Task: among 16 crystals of space group Pmmn, find one with a formation energy of −2.810 eV/atom, within 0.100 eV/atom. Each candidate is calculated separately with PBE in Quantum ESPRESSO. The mean atomic mass of each candidate is already known and is listed below:

| candidate | mean atomic mass (u) |
|---|---|
| MgTi2O5 | 25 |
| Sc4AlInN6 | 34 |
| ZrHfNbCN2 | 67 |
| InHg3 | 179 |
| HfPd4Si | 105 |
| YScN2 | 40 |
| ScInN2 | 47 |
| ZrTiGe2 | 71 |
| CaCdF4 | 38 |
| Ni3Sn | 74 |
| ScGaN2 | 36 |
| CoNiSi4 | 38 |
| ZrHfO4 | 56 |
| IrRu | 147 |
| RhRu3 | 102 |
| HfNbN2 | 75 |

The choice is guided by earlier results for crystals of space group Pmmn, where a higher formation energy is mostly found together with a higher mean atomic mass.

1. The search begins with RhRu3, whose formation energy is 0.006 eV/atom.
2. Since the result is too high, we pick a crystal with a lower mean atomic mass, namely MgTi2O5 (25 u), and get −2.856 eV/atom.

Since the result lies within the tolerance, the search is over and this crystal is the one sought.